Matching a set value of formation energy in a screen of crystals of space group P2_1/m

The aim was to identify, among 14 crystals of space group P2_1/m, a crystal whose formation energy equals -0.3440 eV/atom to within 0.0300 eV/atom. Calculations at the PBE+D3(BJ) level were run with GPAW for one candidate at a time.

Known values of the mean atomic mass for the candidates are listed as follows.

```
candidate  mean atomic mass (u)
MoSnS4                       57
SbPO4                        36
In2SeS                       85
CuAgI2                      106
WMoSe4                       99
WMoTe4                      132
TiReSe4                      92
Mo2SeS3                      61
Cu2BiSbO4                    65
WMoS4                        68
Cu2BiSbS4                    73
ReSnS4                       72
BiSbTe3                     143
TiSnSe4                      80
```

The selection is guided by earlier results for crystals of space group P2_1/m, in which a higher mean atomic mass mostly went with a higher formation energy.

The search was started with In2SeS. Its formation energy was found to be -0.5471 eV/atom. The value falls short of the target. Accordingly, CuAgI2, whose mean atomic mass is higher at 106 u, was calculated next and yielded -0.3208 eV/atom. This crystal meets the tolerance and is recorded as the result of the search, which required two runs.